## Matching a wanted mean nearest-neighbour distance within a set of crystals of three elements

The task is to find, among 14 crystals of three elements, one whose mean nearest-neighbour distance is 2.1145 Å, within 0.0300 Å. Candidates are calculated one after another with MACE-MPA-0+D3(BJ) in MACE 0.3.16.

Here are the candidates with their known mean atomic masses:

```
candidate                  mean atomic mass (u)
NiRuSi2 (P2_1)                            53.98
Al5GaN6 (P3m1)                            24.06
KNbO3 (Amm2)                              36.00
GaAgCl4 (C2/m)                            53.23
AlBN2 (Amm2)                              16.45
BaLiF3 (cubic perovskite)                 40.25
WTeSe (P-6m2)                            130.14
MgCdSe2 (P3m1)                            73.66
Sn3Se2S4 (P-3m1)                          71.37
YIn4N5 (Immm)                             61.82
LiAgCl2 (P4/mmm)                          46.43
RbAsO2 (Pbcm)                             48.10
NaCrO2 (C2/m)                             26.75
Mg5ZnO6 (P31m)                            23.57
```

Earlier results for crystals of three elements point to a trend. A higher mean atomic mass mostly comes with a larger mean nearest-neighbour distance, so we pick candidates accordingly.

1. The calculation for Al5GaN6, our first candidate, gives a mean nearest-neighbour distance of 1.8975 Å.
2. The result is below the target, which points to a crystal with a higher mean atomic mass. For BaLiF3, with a mean atomic mass of 40.25 u, the value obtained is 2.1674 Å.
3. Drawing a straight line through the two latest results gives a mean atomic mass of about 37.08 u. We take KNbO3, at 36.00 u the closest of those left, and get 2.0926 Å.

This crystal meets the target, and the search ends after three runs.